At which biaxial strain in the (001) plane does the strain normal to the plane of LiCrO2 (C2/m) come to -0.416 %, within 0.080 %? We settle this by calculations with PBEsol in VASP. Calculations are available only at the following settings: -1.5, -0.75, +0.75 and +1.5 %.

We begin at -1.5 % and obtain 0.849 %.

With the result too high, we can rely on a simple physical fact: a crystal that is stretched in a plane usually gets thinner across it. The setting that this suggests next is +0.75 %, and it gives -0.424 %.

That is close enough to the target of -0.416 %, and the search stops.